### Finding the pressure that gives GeAs2Te3S (Imm2) a chosen lattice parameter b

I want to find the pressure at which GeAs2Te3S (Imm2) has a lattice parameter b of 5.67 Å, within 0.01 Å. For this I use PET-OMat-S in UPET. Runs are possible at 0, 1, 2 and 3 GPa, and at no other settings.

At 0 GPa I obtain 5.75 Å. So far the result is too high, and I know that pressure usually shortens the lattice parameters. That points me to 1 GPa. It gives 5.71 Å. A linear estimate based on the last two runs points to about 2.0 GPa. At 2 GPa, the nearest available setting, the result is 5.67 Å. That is within the tolerance, so I stop here.